Biaxial strain in the (010) plane required for a target density of Mg6SiGeSn (Imm2)

Calculations with PBE in GPAW determine the biaxial strain in the (010) plane at which the density of Mg6SiGeSn (Imm2) comes to 2.87 g/cm³, within 0.01 g/cm³. The accessible settings are limited to 0, +0.8, +1.6 and +2.4 %.

A first run at 0 % yields 2.91 g/cm³. The value so far is too high. Since stretching a crystal usually lowers its density, the next setting is +0.8 %, which gives 2.87 g/cm³. The result is within the tolerance, so the search stops here, after two runs.